Calculations with Stillinger-Weber in LAMMPS 22 Jul 2025 tell us at which strain along [010] under uniaxial stress the density of ZnCd5Se5S (Cm) equals 5.576 g/cm³ within 0.005 g/cm³. Only the settings -1.2, 0, +1.2 and +2.4 % are available for a run, and the search stays within them.

Starting at 0 %, we find 5.542 g/cm³.

At this point the value is too low. The next run uses -1.2 %, because stretching a crystal usually lowers its density, and it gives 5.575 g/cm³.

The search ends here, since the result matches 5.576 g/cm³ within the tolerance.